This memo tracks a search over 9 crystals that contain magnesium. Target minimum direct gap: 1.4 eV, within 0.1 eV. Runs use LDA in SIESTA, one crystal at a time.

Earlier runs already give the volume per atom for all candidates. See the table.

```
candidate   structure  volume per atom (Å³)
MgIn4CdSe8      F-43m                  25.7
MgSiSb2        Pna2_1                  29.6
MgZn3S4          Pmm2                  19.8
MgZnSe2        Pmc2_1                  24.0
MgZnSn4O10       Amm2                  13.1
MgCd2Te3        I-4m2                  33.1
MgZnMo2O8          P2                  10.5
MgF2           rutile                  10.6
MgZnS2           P3m1                  20.7
```

Earlier results for crystals that contain magnesium show that a larger volume per atom mostly goes with a smaller minimum direct gap. This guides the choice.

1. Start: MgZnMo2O8, with a minimum direct gap of 2.3 eV.
2. Too high. We choose MgZnSn4O10, with a larger volume per atom of 13.1 Å³. It gives 1.4 eV.

This is the crystal in question, and the search is done.